**Crystals of 5 elements selected by formation energy**

Calculations with PBEsol in GPAW 26.7.0, carried out for one candidate at a time, are used to find which of 11 crystals of 5 elements has a formation energy of −3.299 eV/atom within 0.100 eV/atom.

Earlier calculations give the volume per atom of each candidate, as listed in the following table.

| candidate | structure | volume per atom (Å³) |
|---|---|---|
| Mg2ZnCdS2O2 | Pm | 16.9 |
| Cu3AgHg2Sn2Te8 | C2 | 30.3 |
| BaSrHfTiO6 | F-43m | 13.2 |
| Ca2Si2AsP2Cl3 | Cm | 24.0 |
| KBaHfNbO6 | F-43m | 13.6 |
| ScAlCdTe2S2 | C2 | 28.6 |
| Y4HfTi2SnO14 | C2/m | 12.1 |
| GaCuHg2Se3S | Cc | 24.2 |
| AlGa3In2Sb3As3 | P1 | 27.5 |
| ZnCu2GeTe2Se2 | P1 | 23.9 |
| AlGa2InSbAs3 | Cm | 25.6 |

The choice of candidates rests on a trend seen in earlier results for crystals of 5 elements, where a larger volume per atom mostly comes with a higher formation energy. The search begins with Ca2Si2AsP2Cl3, whose formation energy comes out as −0.826 eV/atom. As the result exceeds the target, the next candidate has a smaller volume per atom. This is BaSrHfTiO6, at 13.2 Å³, which gives −3.293 eV/atom. The result matches the target of −3.299 eV/atom within the tolerance, so this is the crystal that was looked for.